At which biaxial strain in the (10-10) plane does the mean nearest-neighbour distance of Zr3Al3C5 (P6_3/mmc) reach 2.0996 Å, within 0.0030 Å? We answer this with PBEsol calculations in GPAW 26.7.0. The settings available for the runs are -4.5, -3, -1.5 and 0 %, and no others.

We start at 0 % and get 2.1373 Å.

The current value is too high. From physics, stretching a crystal usually moves its atoms apart. That points us to -3 %, and the run gives 2.0995 Å.

This meets the target of 2.0996 Å within the tolerance. The search is complete.

For exactly 2.0996 Å, interpolation between the runs suggests a setting of about -2.99 %.